This section follows a search for the biaxial strain in the (010) plane that brings the minimum direct gap of Mg2ZnO3 (Immm) to 3.392 eV, with a tolerance of 0.020 eV, based on WC runs in FLEUR. The calculations start from structures that had already been relaxed with PBE. Runs are available at -2, -1, 0, +1 and +2 % and at no other settings, which means the setting in question can only be one of these.

Starting at 0 %, the calculation gives 3.237 eV. The result falls short of the target, and a second point is needed to tell which way to move. At +2 %, the value is 2.993 eV.

From a straight line through the last two runs, the target should be reached at about -1.3 %. The next run is therefore made at -1 %, the nearest setting available, and gives 3.315 eV. Drawing a straight line through the two most recent points puts the target at roughly -1.7 %, and the run at -2 %, the nearest available setting, yields 3.396 eV. Since the value is within the tolerance, the search ends at this run, having used four runs in total.

The following table gathers these runs, ordered as they were performed.

| strain (%) | minimum direct gap (eV) |
|---|---|
| 0 | 3.237 |
| 2 | 2.993 |
| -1 | 3.315 |
| -2 | 3.396 |